This section searches 9 crystals that contain sulfur for one with a band gap of 1.3 eV within 0.1 eV. Each candidate's band gap is calculated in turn with HSE06+D3(BJ), using VASP. The geometries used here are not relaxed with the same method as the properties. They come from an earlier relaxation with PBE. The mean atomic mass is already known for every candidate and is listed below.

| candidate | structure | mean atomic mass (u) |
|---|---|---|
| Rb2K2Se3S3 | Cm | 58.22 |
| Cs5AgS3 | P-62m | 96.51 |
| CdHgSeS | P3m1 | 106.01 |
| SiS2 | I-42d | 30.74 |
| Mg3ZnHg2S6 | P3m1 | 60.99 |
| Cd5TeSeS3 | Imm2 | 86.48 |
| Zn8Te3Se2S3 | Pm | 72.50 |
| Mg6Te3SeS2 | P-62m | 55.98 |
| Cd6Se5S | P3m1 | 91.78 |

Earlier results for crystals that contain sulfur show that those with a higher mean atomic mass mostly have a smaller band gap, and this guides the choice of candidates. The search starts with Mg3ZnHg2S6, which gives 2.0 eV. Since the result is above the target, Zn8Te3Se2S3 is chosen next for its higher mean atomic mass of 72.50 u. Its result is 1.9 eV. The result lies above the target. The next choice, Cd5TeSeS3, has a higher mean atomic mass of 86.48 u and gives 1.3 eV. With this the search is complete after three runs: this is the crystal required.